A target band gap among crystals of space group Cm that contain nitrogen

Among 13 crystals of space group Cm that contain nitrogen, the aim is to find one with a band gap of 1.982 eV, within 0.200 eV. The band gap is calculated with HSE06 in the unnamed plane-wave code, one candidate at a time. The crystal structures were relaxed beforehand with PBEsol.

The table below lists the candidates together with their mean atomic mass, which is already known.

| candidate | mean atomic mass (u) |
|---|---|
| ScGa2In3N6 | 51.08 |
| TaCrN2 | 65.24 |
| NaLi2Sc3N3Cl3 | 26.68 |
| YScAlGaN4 | 35.82 |
| Al2In3SbN4 | 57.62 |
| YAl3In2N6 | 40.29 |
| Y3ScGa2N6 | 44.60 |
| CrW2MoN4 | 71.46 |
| AlBN2 | 16.45 |
| Cr2WMo5N8 | 54.98 |
| ScAl2GaN4 | 28.08 |
| Y2ScGaN4 | 43.56 |
| ScGa2B3N6 | 25.07 |

For crystals of space group Cm that contain nitrogen, the band gap has mostly decreased as the mean atomic mass increased in earlier results. The choice of the next candidate follows this pattern. For the first candidate, YAl3In2N6, the band gap is 2.673 eV. Too high a value calls for a higher mean atomic mass. The candidate Y3ScGa2N6, with 44.60 u, is calculated next and gives 2.853 eV. For Y3ScGa2N6, the value moved the wrong way. The mean atomic mass alone does not determine the result. Further candidates are examined. Since the result is too high, a candidate with a higher mean atomic mass is chosen. Cr2WMo5N8 has a mean atomic mass of 54.98 u and gives 0.000 eV. A straight line through the last two results puts the target at a mean atomic mass of about 47.77 u. Of the remaining candidates, ScGa2In3N6 comes nearest, with 51.08 u. It gives 1.927 eV. With this result the sought crystal is found. The search is complete.